This search aims to find the biaxial strain in the (001) plane at which Hf3Si3N8 (C2) attains a volume per atom of 11.662 Å³, to within 0.010 Å³, using r2SCAN calculations in VASP. Runs were possible at -0.5, 0, +0.5 and +1 % and at no other settings, which limits the question to these points.

Starting at 0 %, the calculation returns 11.596 Å³. The value so far was too low. Because stretching a crystal usually gives it more volume, the next run used +0.5 %, which gave 11.662 Å³. The value is therefore acceptable, and the search concludes after two runs in total.